We want the share of Te replaced by Se at which SrTe (rock salt) has a band gap of 2.015 eV, to within 0.020 eV. The runs use PBEsol in VASP. The available settings are 0, 25, 50, 75 and 100 %. There are no runs at any other setting.

We start at 0 %. That gives 1.550 eV.
We started at one end of the settings and landed too low. So the search continues on the only side left, with 25 %, giving 1.640 eV.
Closer, but not there yet. Further in the same direction, at 50 %, we get 1.712 eV.
That moved toward the target without reaching it. The next run, further on at 75 %, gives 1.868 eV.
Draw a straight line through the last two points: it hits the target near 99 %. We take 100 %, the closest setting, and get 2.024 eV.
That is within the tolerance, so the search stops here.